### Searching crystals of three elements for a target effective electron mass

Which of 13 crystals of three elements had an effective electron mass of 0.7 mₑ, within 0.1 mₑ? To find out, we calculated the effective electron mass of one candidate at a time, using PBEsol in GPAW. The band gap of each candidate was already known from earlier calculations. We listed these values in the table below.

```json
[
  {"candidate": "MgTa2O6", "structure": "P4_2/mnm", "band gap (eV)": 2.867},
  {"candidate": "Al2GaSb3", "structure": "I-4m2", "band gap (eV)": 0.731},
  {"candidate": "Al3BiO6", "structure": "R3", "band gap (eV)": 2.614},
  {"candidate": "K2AgI3", "structure": "P-3m1", "band gap (eV)": 2.413},
  {"candidate": "SnPbS4", "structure": "I-4", "band gap (eV)": 0.843},
  {"candidate": "Ti2SN2", "structure": "Cmc2_1", "band gap (eV)": 1.348},
  {"candidate": "Sc2Hg3Sb4", "structure": "P-43m", "band gap (eV)": 0.356},
  {"candidate": "ZnCd3Se4", "structure": "Cm", "band gap (eV)": 0.587},
  {"candidate": "In6MoO12", "structure": "R-3", "band gap (eV)": 2.095},
  {"candidate": "CsBaI3", "structure": "Pnma", "band gap (eV)": 3.611},
  {"candidate": "Zr3HfS8", "structure": "C2/c", "band gap (eV)": 0.787},
  {"candidate": "TiAg4S4", "structure": "I-42m", "band gap (eV)": 1.187},
  {"candidate": "Ga4As3P", "structure": "Pc", "band gap (eV)": 0.785}
]
```

We used a trend seen in earlier results for crystals of three elements: those with a larger band gap mostly had a larger effective electron mass. This guided which candidate we picked.

As the first candidate we took SnPbS4. The result was 0.2 mₑ.

The result was below the target. We therefore picked In6MoO12, with a larger band gap of 2.095 eV, and got 0.3 mₑ.

This was too low, so next we chose a crystal with a larger band gap: MgTa2O6, whose band gap is 2.867 eV. It gave 1.7 mₑ.

From a linear estimate through the last two points, the target lay near a band gap of 2.316 eV. The nearest candidate left was K2AgI3, with 2.413 eV. Its result was 0.3 mₑ.

Using a linear estimate from the last two results, we expected the target at a band gap of about 2.543 eV. Among the remaining candidates, Al3BiO6 was nearest, at 2.614 eV. It gave 0.6 mₑ.

Since this matched the target of 0.7 mₑ closely enough, we had found the crystal we wanted.